We seek, among 10 crystals of space group Pm that contain nitrogen, a crystal whose minimum direct gap equals 1.030 eV to within 0.070 eV, calculating the minimum direct gap of each candidate in turn with VASP 6.6.1 using LAK. Structural relaxation preceded the calculations and was performed with r2SCAN.

Listed below is the known mean atomic mass of each candidate crystal.

| candidate | mean atomic mass (u) |
|---|---|
| ZnAl2GeN4 | 31.0 |
| YScIn2N4 | 52.4 |
| Al2Ga3InN6 | 38.5 |
| ZrZnAl2N4 | 33.3 |
| Si3Sn3N8 | 39.5 |
| Si5GeN8 | 23.2 |
| AlIn3N4 | 53.4 |
| Al3In2B3N8 | 28.4 |
| ZnAl2SnN4 | 36.8 |
| HfZnAl2N4 | 44.2 |

The choice of candidates was guided by earlier results for crystals of space group Pm that contain nitrogen, in which a higher mean atomic mass is mostly accompanied by a smaller minimum direct gap. ZnAl2SnN4 is taken as the first candidate and yields 1.551 eV. Too high a result leads next to Si3Sn3N8, whose mean atomic mass of 39.5 u is higher, and the calculation gives 2.270 eV. The value for Si3Sn3N8 departs from the target rather than approaching it, a reminder that the mean atomic mass is not the only factor involved. As the result exceeds the target, the search turns to a crystal with a higher mean atomic mass, namely YScIn2N4 (52.4 u), and obtains 1.882 eV. As the result exceeds the target, the search turns to a crystal with a higher mean atomic mass, namely AlIn3N4 (53.4 u), and obtains 1.058 eV. As this result meets the target within the tolerance, this crystal is the one being looked for, and the search was complete after four runs.